Using PET-OMAD-S in UPET, we look for the biaxial strain in the (0001) plane at which Si7SnC8 (P3m1) has a volume per atom of 10.71 Å³, give or take 0.03 Å³. In this workflow the setting can take the values -1.6, -0.8, 0, +0.8 and +1.6 % and nothing in between.

The search begins with a run at 0 %, which gives 11.00 Å³. So far the result is too high, and stretching a crystal usually gives it more volume. The search therefore moves to −0.8 %, on the side that corrects this, and obtains 10.85 Å³.

Fitting a straight line to the last two runs places the target at about −1.55 %. We take −1.6 %, the nearest available setting, which yields 10.70 Å³. The result is within the tolerance, which ends the search.